## Exercise: searching sheets that contain nitrogen for a wanted minimum direct gap

The task is to find, among 11 sheets that contain nitrogen, a crystal whose minimum direct gap is 1.090 eV. A deviation of 0.070 eV is allowed. The calculations use PBE in GPAW, one crystal after another.

Each candidate's mean nearest-neighbour distance is known from earlier calculations and is shown in the table.

| candidate | mean nearest-neighbour distance (Å) |
|---|---|
| ZrHfN2Cl2 | 2.3419 |
| Ge2BrN | 2.1657 |
| Sn2BrN2Cl | 2.3883 |
| ZrBrN | 2.3565 |
| Hf2BrN2F | 2.2967 |
| ZrHfI2N2 | 2.4603 |
| Hf2IBrN2 | 2.4341 |
| HfBrN | 2.3466 |
| Zn2BrN | 2.1043 |
| TiBrN | 2.2157 |
| Zn2NCl | 2.0664 |

For sheets that contain nitrogen, earlier results link the two properties: a larger mean nearest-neighbour distance mostly comes with a larger minimum direct gap. This tells us which candidate to try.

1. The search begins with Hf2BrN2F, which gives 2.472 eV.
2. We are too high. A crystal with a smaller mean nearest-neighbour distance should help. Zn2NCl has 2.0664 Å and gives 0.480 eV.
3. The last two results define a straight line. On it, the target falls at a mean nearest-neighbour distance of about 2.1369 Å. Ge2BrN comes closest, with 2.1657 Å, and gives 1.120 eV.

This matches the target of 1.090 eV, so this crystal is the answer.